Among 14 crystals of space group C2/m, I searched for a mean nearest-neighbour distance of 2.60 Å within 0.05 Å, running rev-vdW-DF2 in VASP for one candidate at a time.

Candidates with their known mean atomic mass:

```
candidate	mean atomic mass (u)
SnBiSbTe4	137
Sb2AsTe2	115
SiSI2	78
FeC2N2O2	20
Cd2Si2Te3S3	76
CoC2S2N2	25
ZnHgSe2	106
HgSbAs	132
GaSe	74
Zn2Si2Te3S3	67
Mo2SeS3	61
V2NiO6	29
Hg2Si2Te3S3	94
NiPO3	28
```

Earlier results for crystals of space group C2/m show that those with a higher mean atomic mass mostly have a larger mean nearest-neighbour distance. That guides the choice here. The calculated mean nearest-neighbour distance of Cd2Si2Te3S3, the first candidate, is 2.50 Å. The result is too low. Hg2Si2Te3S3, whose mean atomic mass is 94 u and so higher, gives 2.48 Å. Contrary to the rule of thumb, Hg2Si2Te3S3 lands further from the target, so more than mean atomic mass matters. Since the value is too low, a higher mean atomic mass is needed. ZnHgSe2, with 106 u, gives 2.60 Å. This crystal meets the target within the tolerance. Total: three runs.